**Selecting crystals of three elements by minimum direct gap**

Which of 10 crystals of three elements has a minimum direct gap of 1.283 eV, within 0.200 eV? Candidates are calculated one after another with HSE06@PBE in GPAW 26.7.0. Structural relaxation preceded these calculations and was done with PBEsol.

Known values of mean atomic mass for all candidates are listed below.

```
candidate,structure,mean atomic mass (u)
LiPt2S3,R-3m,82
Ca2NCl,R-3m,32
CsNaF2,P4/mmm,48
NaAgCl2,R3m,50
HgPb2S3,P3m1,119
SrHfO3,P4/mbm,63
CdPdF6,R-3,42
Ba2ZnN2,I4/mmm,74
Ga3AlAs4,P-43m,67
Mg3ZnO4,P-6m2,25
```

For crystals of three elements, earlier results show that the minimum direct gap is mostly smaller where the mean atomic mass is higher. This rule guides which candidate comes next. Starting with Ga3AlAs4 gives 1.544 eV. Too high a value calls for a higher mean atomic mass. The candidate Ba2ZnN2, with 74 u, is calculated next and gives 1.262 eV. This crystal matches the target of 1.283 eV and is the one that was looked for. The search ends after two runs.